Tuning the electronic permittivity of GeSe2 (I-42d) by biaxial strain in the (110) plane

The question is which biaxial strain in the (110) plane gives GeSe2 (I-42d) an electronic permittivity of 6.46, allowing a deviation of 0.01. I answer it with the unnamed plane-wave code, at the r2SCAN level. I can only run calculations at the following settings: -3, -1.5, 0, +1.5 and +3 %.

At 0 % the result is 6.52. The value is above the target. A single run does not tell me the direction, so I try +1.5 % next and get 6.46. With this value inside the tolerance, the search is complete after two runs.